# Which pressure gives CrMoB8 (C2/m) the wanted lattice parameter b

Goal: a lattice parameter b of 2.8861 Å for CrMoB8 (C2/m), within 0.0020 Å, by choice of pressure. The runs are done with PBE in VASP. The choice of settings is limited to 0, 3, 6 and 9 GPa.

Starting at 0 GPa gives 2.9118 Å. It is known that pressure usually shortens the lattice parameters. The value so far is too high, so the next run uses 3 GPa, with a result of 2.8979 Å. From the last two runs, a linear estimate gives roughly 5.5 GPa. The nearest setting is 6 GPa, with a result of 2.8848 Å. The result lies within the tolerance, and the target of 2.8861 Å is met after three runs.